Setting the band gap of Ga3CuAs2Te2 (P-4m2) by share of As replaced by P

We looked for the share of As replaced by P that brings the band gap of Ga3CuAs2Te2 (P-4m2) to 0.243 eV (tolerance 0.010 eV), calculating with PBEsol in VASP. Calculations can only be run at the following settings: 0, 50, 75 and 100 %.

A first calculation at 100 % yields 0.285 eV. Starting from an extreme setting gave a value above the target. That leaves only the settings on one side, and 75 % comes next, at 0.245 eV. Close enough to 0.243 eV, so the search is complete.